Which biaxial strain in the (001) plane gives WMoO6 (P4/mmm) the wanted mean nearest-neighbour distance

To find the biaxial strain in the (001) plane at which the mean nearest-neighbour distance of WMoO6 (P4/mmm) is 1.9158 Å, within 0.0007 Å, I ran a series of calculations with PBE in VASP. Bear in mind that the calculations can be set up at 0, +0.5, +1 and +1.5 % and at no other settings.

The first run, at 0 %, gave 1.9105 Å. Since the value was too low and stretching a crystal usually moves its atoms apart, the sensible next step was +0.5 %. It gave 1.9154 Å. Since this lies within the tolerance, the search was complete after two runs.